The question for Si9Sn (I-4m2) is at which strain along [001] under uniaxial stress its uniaxial stress reaches 0.60 GPa, within 0.10 GPa. We answer it with PBEsol calculations in VASP 6.6.1. The calculations can only be run at the following settings: -1, -0.5, +0.5 and +1 %.

The first run, at +1 %, gives 1.10 GPa. As more stretching needs more tensile stress, and the present value is too high, the search moves towards +0.5 %. With this setting we obtain 0.54 GPa.

This is within the tolerance of the target, so the search ends here. Between the runs, an interpolation places the exact value of 0.60 GPa at about +0.554 %.